# Search among crystals that contain platinum for a prescribed maximum zone-centre phonon frequency without LO shift

The search covers 14 crystals that contain platinum, with the aim of finding a maximum zone-centre phonon frequency without LO shift of 256.08 cm⁻¹ (tolerance 6.00 cm⁻¹). Candidates were calculated one after another with PET-OMat-S in UPET.

The table below lists the mean nearest-neighbour distance of each candidate as known from earlier calculations.

```
candidate	structure	mean nearest-neighbour distance (Å)
NiPtSi2	P4mm	2.375
Pt4Si3Ge	P2_1	2.421
Pt4SiGe	C2/m	2.477
Al8PtRh2Ru	C2/m	2.529
Al3PtRu2	Cmmm	2.585
Co2NiPt	P3m1	2.491
MnNi5PtRu	Immm	2.537
Pt4Si3Ge	R3m	2.506
Ti2TaPt3Rh6	Pmm2	2.720
PtIr3Si3Ge	Pm	2.432
Fe5Ni4Pt	P4/mmm	2.520
MnCoNi5Pt	Pmmm	2.518
Na4CrPtF12	R-3m	2.076
Al4CoNiPt2	I4mm	2.536
```

Within crystals that contain platinum, earlier results link a larger mean nearest-neighbour distance to a lower maximum zone-centre phonon frequency without LO shift in most cases. The candidates were chosen on this basis.

The first candidate is NiPtSi2, with a maximum zone-centre phonon frequency without LO shift of 393.17 cm⁻¹. Since the value exceeds the target, MnNi5PtRu was taken next because of its larger mean nearest-neighbour distance of 2.537 Å. The result is 257.46 cm⁻¹. With this result within the tolerance, the search is complete. It required two runs.